## Adjusting the pressure to give LiAlSi (half-Heusler) a chosen density

The question here is at which pressure the density of LiAlSi (half-Heusler) reaches 2.227 g/cm³, within 0.010 g/cm³. Calculations with r2SCAN in GPAW answer it. Keep in mind that we can only run the calculations at 0, 2.5, 5, 7.5 and 10 GPa, so the answer has to be one of those settings.

The first run, at 0 GPa, gives 1.979 g/cm³. The current result is too low, and pressure raises the density. Putting those two together, the next setting to try was 5 GPa. It gave 2.114 g/cm³. The last two points, joined by a straight line, hit the target at about 9.2 GPa. The nearest setting to that is 10 GPa, which comes out at 2.227 g/cm³. That is within the tolerance, so the search stops here.

So you can follow the steps, I have put all the runs in a table in the order they were made.

| pressure (GPa) | density (g/cm³) |
|---|---|
| 0 | 1.979 |
| 5 | 2.114 |
| 10 | 2.227 |